## A crystal with a chosen band gap among crystals of space group R3

This entry follows a search among 16 crystals of space group R3 for a band gap of 4.34 eV, to within 0.20 eV. Each candidate was calculated in turn with HSE03 in VASP 6.6.1. Be aware that the structures were not relaxed with the same method. The relaxation was done earlier with PBEsol.

The table below gives the mean atomic mass of each candidate, which is known beforehand.

```
candidate      mean atomic mass (u)
HfZn2SnO6                        52
VZn2BO6                          29
Na4I3BrO12                       37
Al2Se3                           58
ScAlGa2O6                        31
LaFeSb2O6                        53
Sr2CaGa3Sn3H3                    65
Lu2AlGaO6                        54
MnCdAg2Cl6                       60
ScGa3O6                          35
AlGaIn2O6                        42
Y2ScAlO6                         35
Sc3AlO6                          26
Sr2CaGa3Ge3H3                    54
VBe2BO6                          18
ScAl3O6                          22
```

Among crystals of space group R3, a higher mean atomic mass has mostly gone with a smaller band gap in earlier results, and the search uses this.

The search begins with MnCdAg2Cl6, which gives 3.17 eV.

That is too low, so a crystal with a lower mean atomic mass comes next: HfZn2SnO6, with a mean atomic mass of 52 u. It gives 4.23 eV.

That settles it. This crystal is the one looked for, after two runs in total.